The aim was to find the pressure at which the minimum direct gap of SiGeO4 (Cmmm) reached 3.360 eV, within 0.010 eV. Each run was a PBEsol calculation in Quantum ESPRESSO 7.5. Runs were possible only at 0, 1.5, 3 and 6 GPa.

The first calculation was done at 3 GPa and gave 3.208 eV. Since the result was too low and a single run did not show the direction, 6 GPa was tried next. The value there was 3.353 eV. Since this lay within the tolerance, the search was complete.